### Finding the pressure at which Sr2ZnPdSi6 (Cm) reaches a target lattice parameter a

Question: at which pressure does the lattice parameter a of Sr2ZnPdSi6 (Cm) reach 10.283 Å, within 0.030 Å? Calculations with PBE in GPAW 26.7.0 answer it. Runs are possible only at 0, 5, 10, 15 and 20 GPa.

The first run, at 0 GPa, gives 10.867 Å. With the value too high, the search turns to 5 GPa, because pressure usually shortens the lattice parameters. The run gives 10.665 Å. A straight line through the last two results puts the target at roughly 14.5 GPa. At 15 GPa, the nearest setting available, the value is 10.385 Å. The last two runs, joined by a straight line, point to about 18.6 GPa. The next run, at 20 GPa, the nearest available setting, gives 10.281 Å. This meets the target of 10.283 Å within the tolerance, and the search stops.